The aim is to establish the share of Mg replaced by Ba for which the transverse speed of sound of MgS (rock salt) lies within 0.04 km/s of 2.49 km/s. To this end, runs at several settings were made with PBEsol in VASP 6.6.1. Calculations can be performed only at the following settings: 0, 25, 50, 75 and 100 %.

The search begins at 50 %, where the value obtained is 2.90 km/s. The value exceeds the target. One run alone does not indicate the direction of change, so a further run follows at 75 %, giving 2.60 km/s. Although the change moved toward the target, it fell short, so the search proceeds further, to 100 %. The result there is 2.42 km/s. Although the target of 2.49 km/s is enclosed by the results for 75 % and 100 %, two neighbouring settings, both miss the tolerance. The best available setting is therefore 100 %, with 2.42 km/s. By linear interpolation, the target would be reached at about 90 %.